At which pressure does the mean nearest-neighbour distance of NbRu3O8 (Cmmm) reach 1.9382 Å, within 0.0007 Å? This is determined here through PBEsol calculations in SIESTA. Calculations are available only at the following settings: 0, 2, 4 and 6 GPa.

Starting at 0 GPa, the value obtained is 1.9529 Å.

At this stage the result is too high. It is known that pressure usually brings the atoms closer together. The search therefore moves to 2 GPa, where the value is 1.9480 Å.

A linear estimate from the last two results places the target near 6.0 GPa. At 6 GPa, the closest setting available, the value is 1.9386 Å.

This lies within the tolerance, and the search ends here.